Aim of this experiment: find, among 14 crystals that contain hafnium, one with an elastic constant C33 of 296 GPa (tolerance 10 GPa). Method: MACE-MPA-0+D3(BJ) in MACE 0.3.16, one candidate after the other.

Earlier calculations already give the mean nearest-neighbour distance for every candidate. These values are collected in the following table.

```
candidate           mean nearest-neighbour distance (Å)
Hf3PtSe5S3 (P3m1)                                 2.562
MgHf2ZnO6 (R3)                                    2.039
Hf2SiSnO8 (I-4m2)                                 1.847
Hf3Si3N8 (P-6)                                    1.820
Zr2HfSiO8 (I-4)                                   1.889
BaSr2Hf3O9 (P-3m1)                                2.230
HfSeS (P3m1)                                      2.574
BaHfAl2O6 (P4/mmm)                                2.005
HfAl2PbO6 (P4/mmm)                                1.990
ZrHf4Se10 (P-3m1)                                 2.672
ZrHfO4 (I-4m2)                                    2.079
HfO2 (P4_2/nmc)                                   2.063
Hf2SO (P-6m2)                                     2.372
Zr2Hf3Se10 (P-3m1)                                2.677
```

Among crystals that contain hafnium, a larger mean nearest-neighbour distance mostly goes with a lower elastic constant C33, as earlier results show. We use this to choose which candidate to calculate.

We begin with Hf2SiSnO8. Result: 430 GPa. The value exceeds the target. A candidate with a larger mean nearest-neighbour distance is BaSr2Hf3O9 (2.230 Å), and its result is 283 GPa. Since we are below the target, we move to a smaller mean nearest-neighbour distance. ZrHfO4, at 2.079 Å, gives 202 GPa. The result for ZrHfO4 moved away from the target, against the rule of thumb. So the mean nearest-neighbour distance is not all that counts. We continue the search. We are below the target and go to a smaller mean nearest-neighbour distance: the calculation for Zr2HfSiO8, with a mean nearest-neighbour distance of 1.889 Å, yields 320 GPa. Linear estimate from the last two points: a mean nearest-neighbour distance of about 1.928 Å. The closest remaining candidate is HfAl2PbO6, at 1.990 Å, and it yields 291 GPa. That meets the target of 296 GPa, so the search stops with this crystal.